The aim is a crystal among 9 crystals with the antifluorite structure whose elastic constant C11 is 55.94 GPa, within 9.00 GPa. The elastic constant C11 is obtained with PBEsol in the unnamed plane-wave code for one candidate after another. The following values of mean nearest-neighbour distance come from earlier calculations on the candidates.

| candidate | mean nearest-neighbour distance (Å) |
|---|---|
| In2Cd | 2.951 |
| Ca2Ge | 3.081 |
| Ga2Au | 2.635 |
| In2Au | 2.829 |
| Cd2Ge | 2.805 |
| Co2P | 2.206 |
| Al2Au | 2.600 |
| Mg2C | 2.349 |
| In2Ir | 2.738 |

Earlier data on crystals with the antifluorite structure show that the elastic constant C11 is mostly lower where the mean nearest-neighbour distance is larger. This holds for crystals with the antifluorite structure and directs the search. First, Cd2Ge is calculated: 69.05 GPa. The target lies below this value, so In2Au, at a larger mean nearest-neighbour distance of 2.829 Å, is calculated next: 95.54 GPa. The result for In2Au moved away from the target, against the rule of thumb. So the mean nearest-neighbour distance is not all that counts, and the search goes on. Since the value is above the target, In2Cd is chosen for its larger mean nearest-neighbour distance of 2.951 Å. Its result is 50.02 GPa. This crystal satisfies the target, and no further candidates are needed.